Target: volume per atom = 20.34 Å³ ± 0.40 Å³. Candidates: 13 crystals of space group P4/mmm that contain oxygen. Method: PBE in the unnamed code, one candidate per run. The mean atomic mass of each candidate is already known and is listed below.

| candidate | mean atomic mass (u) |
|---|---|
| Ni2O | 44 |
| Li3Ta2O | 66 |
| Mg2BeSeO2 | 28 |
| Ga3O2 | 48 |
| B2N3O | 13 |
| Cd2BiO2 | 93 |
| SrAl2O2 | 35 |
| Zn2InO | 65 |
| MgSnO4 | 35 |
| GaInCd2O4 | 59 |
| Cu5SnO2 | 59 |
| MgSnO2 | 44 |
| MgHf2O | 99 |

In earlier results for crystals of space group P4/mmm that contain oxygen, the volume per atom mostly rises with the mean atomic mass: a higher mean atomic mass goes with a larger volume per atom. The candidates are chosen accordingly.

Starting with Ni2O, the calculated volume per atom is 10.31 Å³. The result falls short of the target. The next candidate has a higher mean atomic mass: MgHf2O (99 u), giving 20.26 Å³. The tolerance is met, and this crystal is the one looked for. The search took two runs.